Finding a crystal of the desired effective electron mass among crystals of space group P1

Calculations with PBE in GPAW 26.7.0 were made one candidate at a time to find which of 12 crystals of space group P1 had an effective electron mass of 0.166 mₑ, with a tolerance of 0.010 mₑ. Previous calculations supplied the band gap of all candidates, which are set out in the following table.

```
candidate,band gap (eV)
SiGe2SnO8,2.94
AlIn5AsP5,0.70
CsSrBr3,4.18
ZrSi4GeN8,2.33
SiGe3C2S2O2,1.78
Na3AgGe2S6,1.47
CsSrI3,3.66
In2CuSe3Br,0.56
Al5In3O12,2.69
Li4Ge2Se5S,1.64
CsSrCl3,5.00
Ga2Se2S,1.10
```

In choosing among the candidates, use was made of earlier results for crystals of space group P1: those with a larger band gap had mostly shown a larger effective electron mass. The first crystal calculated was Li4Ge2Se5S. Its effective electron mass came out at 0.417 mₑ. This was too high, so a crystal with a smaller band gap was taken next: In2CuSe3Br, whose band gap was 0.56 eV. It gave 0.164 mₑ. With this, the crystal in question had been found, and the search concluded.